### Target density of states near the Fermi level for ZrTiC2 (P4/mmm): search over the thickness of a film with (110) faces

This section finds the thickness of a film with (110) faces that gives ZrTiC2 (P4/mmm) a density of states near the Fermi level of 0.269 states/eV per atom. The tolerance is 0.006 states/eV per atom. PW91 calculations in SIESTA are used. All structures had first been relaxed using PBE. Only the settings 6.8, 11.4, 15.9 and 20.5 Å can be used.

The search begins at 11.4 Å, which gives 0.210 states/eV per atom.

The result falls short of the target. With one point the direction is unknown, so we try 20.5 Å, which gives 0.142 states/eV per atom.

That moved away from the target. We switch to 6.8 Å and get 0.267 states/eV per atom.

This lies within the tolerance. The search stops here, after three runs.